A minimum direct gap of 2.471 eV, within 0.080 eV, is sought among 8 crystals of space group P2_1/c. For this purpose, the candidates are calculated individually with SIESTA at the PBE level. The structures used here were obtained from a previous relaxation with r2SCAN. The candidates are listed below together with their mean atomic masses, which are known in advance.

| candidate | mean atomic mass (u) |
|---|---|
| YNbO4 | 41 |
| IrAs2 | 114 |
| RbBSe3 | 67 |
| BaSnS2 | 80 |
| NaHSeO4 | 24 |
| LaTaO4 | 64 |
| HfSnO4 | 60 |
| NaHSO4 | 17 |

For crystals of space group P2_1/c, a higher mean atomic mass has been found in earlier results to go mostly with a smaller minimum direct gap, and the selection was guided accordingly.

A first calculation is performed for NaHSeO4 and yields a minimum direct gap of 3.726 eV. Since the value is too high, the search moves to a higher mean atomic mass. For HfSnO4, with 60 u, 2.495 eV is obtained. This crystal is thus the one sought, and no further candidates were calculated. In total, two runs were made.